A search over the pressure for a chosen lattice parameter a of Si2GeSn (P3m1)

We determine, through calculations with PBE in VASP, the pressure at which the lattice parameter a of Si2GeSn (P3m1) equals 4.029 Å within 0.004 Å. Because the runs could be performed only at 0, 1, 2 and 4 GPa, the search for the wanted value is restricted to these settings.

We begin at 0 GPa, which yields 4.112 Å. The value so far was too high. Because pressure usually shortens the lattice parameters, the next run used 1 GPa, which gave 4.090 Å.

Following a linear estimate of about 3.8 GPa from the last two runs, we take the closest available setting, 4 GPa, which gives 4.030 Å. The result falls within the tolerance, which ends the search after three runs.

For reference, the runs discussed so far are gathered below in the sequence in which they were performed.

```json
[
  {"pressure (GPa)": 0, "a (Å)": 4.112},
  {"pressure (GPa)": 1, "a (Å)": 4.090},
  {"pressure (GPa)": 4, "a (Å)": 4.030}
]
```